**Biaxial strain in the (010) plane as a control parameter for the volume per atom of MgCd3Se2S2 (Amm2)**

This section describes a search for the biaxial strain in the (010) plane that brings the volume per atom of MgCd3Se2S2 (Amm2) to 25.456 Å³, with a tolerance of 0.060 Å³. All runs use PBEsol in GPAW 26.7.0. The available settings are limited to -2.4, -1.2, 0, +1.2 and +2.4 %, and no runs are possible at other values.

A first calculation at 0 % yields 25.748 Å³. So far the result is too high. It is known that stretching a crystal usually gives it more volume. The search is therefore moved to -2.4 %, and 25.155 Å³ is obtained.

The last two runs are joined by a straight line, which meets the target at roughly -1.2 %. A run at -1.2 %, the nearest available setting, yields 25.448 Å³. This is within the tolerance around the target of 25.456 Å³, and the search is ended after three runs.